So here's the problem: for GaAlAs2 (R3m), what strain along [0001] under uniaxial stress gives a volume per atom of 22.43 Å³, to within 0.03 Å³? We'll work it out with PBEsol calculations in GPAW 26.7.0. The set of possible runs is limited to -4.5, -3, -1.5 and 0 %.

Starting at 0 %, the result is 23.00 Å³. The current value is too high. It is known that stretching a crystal usually gives it more volume. Following that, the next setting is -3 %, with a result of 22.61 Å³.

Using a straight line through the two latest runs, we'd expect the target at about -4.4 %. We run the nearest setting, -4.5 %, and get 22.42 Å³. Since this is within the tolerance of the target value, there is no need for another run.